The aim is to set the pressure so that AgInTe2 (P-4m2) reaches a lattice parameter c of 6.558 Å, to within 0.004 Å. Calculations with PBE in GPAW are used for this. The available settings are 0, 0.5, 1 and 1.5 GPa. No others can be run.

We start at 0 GPa. The result is 6.588 Å. The current value is too high. It is known that pressure usually shortens the lattice parameters. This points towards 1 GPa, which gives 6.533 Å. On a straight line through the last two results, the target lies at about 0.55 GPa. At 0.5 GPa, the nearest available setting, we get 6.560 Å. The result falls within the tolerance. No further runs are needed.

The runs above are summarised in the table that follows, in the order in which they were made.

```
pressure (GPa)  c (Å)
0               6.588
1               6.533
0.5             6.560
```